Using MACE with MACE-MPA-0, I searched for the biaxial strain in the (10-10) plane at which the volume per atom of Ba2BiSbO6 (R-3) comes to 16.53 Å³, within 0.02 Å³. The runs are limited to the following settings: -1.6, -0.8, 0, +0.8 and +1.6 %.

Run 1 at −1.6 % comes out at 16.04 Å³. Stretching a crystal usually gives it more volume. Given that the value is too low, 0 % is the sensible next setting, and it gives 16.32 Å³. Good direction, too small a step. At +1.6 % the result is 16.52 Å³. That is within the tolerance, so the search stops here.

For reference, these are all the runs from this search, in the order they were carried out.

```
strain (%)  volume per atom (Å³)
−1.6                       16.04
0                          16.32
1.6                        16.52
```